The task is to find the share of Ga replaced by In at which GaSb (zinc blende) has a Grüneisen parameter of 0.67, to within 0.01. The calculations use PBEsol in VASP 6.6.1. Our choice is restricted to 0, 25, 50, 75 and 100 %, because these are the only settings at which a run can be done.

We begin with 0 %, which gives 0.73. The first run used a setting at one end of the range, and its value came out too high. That leaves only settings on one side, so the next run uses 25 %, which gives 0.72.

The last step went the right way but not far enough, so we go further, to 50 %. This gives 0.67. This is close enough to 0.67, so the search is complete after three runs.